The goal here is to find the biaxial strain in the (100) plane at which AlTlSe2 (I4/mcm) has a mean nearest-neighbour distance of 2.629 Å, within 0.002 Å. We answer this with PBEsol, using GPAW 26.7.0. You may choose only among 0, +0.75, +1.5 and +2.25 %, since no other settings can be run.

As a starting point, we take +1.5 %. The result is 2.626 Å. At this point the value is too low. It is known that stretching a crystal usually moves its atoms apart, so the search moves to +2.25 %. The result there is 2.635 Å. Since +1.5 % and +2.25 % are neighbours and their results bracket 2.629 Å without either being close enough, no setting satisfies the tolerance. We report +1.5 % as the closest, with 2.626 Å, and note that linear interpolation gives about +1.75 % for the target.